The aim is the share of Zr replaced by Ti at which ZrSeS (P6_3mc) has a band gap of 0.289 eV, to within 0.050 eV. Calculations use r2SCAN+D3(BJ) in VASP 6.6.1. Only the settings 0, 25, 50 and 100 % are available for calculation, and no values in between can be run.

The first run, at 0 %, gives 1.004 eV.

The search began at the limit of the available settings, and the result there was too high. With only one direction left open, the next run took 50 % and returned 0.296 eV. That result is within the tolerance, and the search stops after two runs.